For CoNiSi4 (Pmmn) we are looking for the biaxial strain in the (100) plane that gives a strain normal to the plane of −2.520 %, with a tolerance of 0.200 %. The calculations use PBEsol in VASP 6.6.1. Keep in mind that runs are possible only at -3, -1.5, +1.5 and +3 %, and at no other setting.

First we try −3 %. The result is 2.316 %. The value so far is too high. We know that a crystal that is stretched in a plane usually gets thinner across it, so the next setting should be on the side this points to. That is +1.5 %, and it gives −1.262 %. A straight line through the last two runs reaches the target at about +3.1 %. The nearest setting we can use is +3 %, and it gives −2.403 %. That is within the tolerance of the target, so the search ends here.